Determination of the biaxial strain in the (0001) plane at which Sc3GaN4 (R-3m) attains a prescribed density

Runs at different values of the biaxial strain in the (0001) plane were performed with PBE in SIESTA in order to bring the density of Sc3GaN4 (R-3m) to 4.99 g/cm³, within 0.02 g/cm³. Runs can be carried out at -3.6, -2.4, -1.2 and 0 % and at no other settings.

The initial run is performed at −1.2 % and gives 4.95 g/cm³. The last value was found to be too low. This points to the side of −3.6 %, because stretching a crystal usually lowers its density, and a value of 5.15 g/cm³ was obtained with that setting.

A setting between −3.6 % and −1.2 % is required, since the target lies between their results. At −2.4 %, 5.05 g/cm³ is obtained. No setting was found within the tolerance. The target, 4.99 g/cm³, falls between the values for the neighbouring settings −2.4 % and −1.2 %, of which −1.2 % comes closest with 4.95 g/cm³. A straight line between them gives the target at approximately −1.7 %.